Among 12 crystals of space group I-4m2, a crystal with a formation energy of -0.23 eV/atom (tolerance 0.03 eV/atom) was sought. Each candidate was calculated in turn with r2SCAN in the unnamed plane-wave code.

The mean atomic mass was known for each candidate in advance:

| candidate | mean atomic mass (u) |
|---|---|
| TiNbAl2 | 48.68 |
| Mg2Zn2CdSe5 | 68.66 |
| In2CuSbSe2 | 95.48 |
| SrNiWAs2 | 96.00 |
| Ga3In5Sb8 | 109.83 |
| Nb2Ge2SnC | 76.97 |
| Ga2AgAsSe2 | 80.03 |
| Mg2Zn3SeS4 | 45.20 |
| TiAlN | 29.62 |
| TiSiN | 29.99 |
| SrCuAuGe2 | 98.68 |
| ScGeBiTe4 | 119.57 |

The candidates were ordered using a trend found in earlier results for crystals of space group I-4m2: those with a higher mean atomic mass mostly had a higher formation energy.

The initial candidate, Mg2Zn3SeS4, yielded a formation energy of -1.21 eV/atom.

Since the value fell short of the target, Ga3In5Sb8 was chosen for its higher mean atomic mass of 109.83 u. The result was -0.21 eV/atom.

This crystal fulfilled the target, -0.23 eV/atom, and the search ended after two runs.